The task is to find, among 12 crystals of four elements, a crystal with a formation energy of -1.035 eV/atom, within 0.100 eV/atom. Each candidate is calculated in turn with PBEsol in the unnamed plane-wave code. For each candidate, the mean nearest-neighbour distance is known from earlier calculations and appears below.

| candidate | structure | mean nearest-neighbour distance (Å) |
|---|---|---|
| MgZn5Cd2O8 | P3m1 | 1.9992 |
| Sr2TiRuO6 | I4/m | 2.0827 |
| SnPbTeSe | P4/mmm | 3.0988 |
| TiSi2SnO8 | P3m1 | 1.6548 |
| TiNbCN | P4mm | 2.1531 |
| In2Ag3BiO6 | C2/m | 2.1039 |
| LiOsPb2O6 | Fm-3m | 2.0733 |
| SrCoTeO | Cmcm | 2.2278 |
| AlGa4SbAs4 | Cm | 2.4683 |
| Si2SnSe8C | P3m1 | 2.1454 |
| La2TiMnO6 | Fm-3m | 2.0656 |
| Ag2SnTe2Se | Cmc2_1 | 2.6604 |

Earlier results for crystals of four elements show that those with a larger mean nearest-neighbour distance mostly have a higher formation energy. We use this to guide the choice.

First up is La2TiMnO6. Its formation energy is -2.993 eV/atom.

The value falls short, so we look for a larger mean nearest-neighbour distance. Ag2SnTe2Se has 2.6604 Å and gives -0.101 eV/atom.

A linear estimate from the last two results points to a mean nearest-neighbour distance near 2.4683 Å. Among those left, AlGa4SbAs4 is closest with 2.4683 Å, and its result is -0.278 eV/atom.

Too high. We move to SrCoTeO, whose mean nearest-neighbour distance is smaller at 2.2278 Å, and get -1.084 eV/atom.

This is close enough, so the search ends with this crystal after four runs.